# Which of the crystals of space group C2/m that contain silicon has the wanted Debye temperature

Which of 8 crystals of space group C2/m that contain silicon has a Debye temperature of 616.95 K, within 10.00 K? To find out, I calculated the Debye temperature for one candidate at a time. I used r2SCAN in VASP. For each candidate, the mean nearest-neighbour distance is already known from earlier work. The table shows these values.

```
candidate	mean nearest-neighbour distance (Å)
CoSi	2.31
SiGe2	2.39
Sr6Si2SO	2.72
Ca6Si2SO	2.55
Y2Si2O7	1.74
SiO2	1.77
Si3Sn	2.40
Si3Ge	2.36
```

The choice of candidate follows earlier results. For crystals of space group C2/m that contain silicon, the Debye temperature mostly falls as the mean nearest-neighbour distance rises.

1. I started with Si3Ge. The calculation gives 550.51 K.
2. Since the value is too low, the search moves to a smaller mean nearest-neighbour distance. The next candidate is CoSi, with 2.31 Å. It gives 620.48 K.

The result lies within the tolerance. This crystal is the answer, found after two runs.